# Tuning the density of Al (R-3m) by share of Al replaced by Ni

To pin down the share of Al replaced by Ni at which Al (R-3m) had a density of 4.6 g/cm³, within 0.3 g/cm³, a series of MEAM runs was made in LAMMPS. Only a fixed set of settings was available for the simulations: 0, 33.3, 50, 83.3 and 100 %.

The initial run was made at 0 % and gave 2.7 g/cm³. An extreme setting opened the search and produced a value below the target. The next step therefore went the only way left, to 50 %, where the result was 5.7 g/cm³. Fitting a straight line to the last two runs gave an estimate of about 32 %. The closest available setting was 33.3 %, and it yielded 4.7 g/cm³. With that, the target of 4.6 g/cm³ was met, and the search stopped.